We wanted to find the biaxial strain in the (0001) plane at which the in-plane stress of InAlN2 (P3m1) came to 1.6 GPa, within 0.3 GPa, and answered this with PBE+D3 calculations in Quantum ESPRESSO. Calculations were limited to the settings -1, -0.5, +0.5 and +1 %.

We began at -1 % and obtained -3.2 GPa. At this stage the value was too low. It is known that more stretching needs more tensile stress. The search therefore continued with -0.5 %, and the result was -1.6 GPa. A straight line through the last two runs reached the target at about +0.50 %. The nearest available setting was +0.5 %, which gave 1.5 GPa. The result was close enough to 1.6 GPa, within the tolerance, and the search stopped here.